### Search over pressure for the lattice parameter c of ZnF2 (rutile)

The question was at which pressure the lattice parameter c of ZnF2 (rutile) reached 3.112 Å, within 0.003 Å. It was answered with PBEsol calculations in GPAW. Runs were available for 0, 4, 8 and 16 GPa, and only for these.

The search began at 0 GPa, which gave 3.129 Å. 4 GPa was run next and gave 3.112 Å. It lay on the side indicated by physics, since pressure usually shortens the lattice parameters and the value so far had been too high. This was within the tolerance, and the search ended after two runs.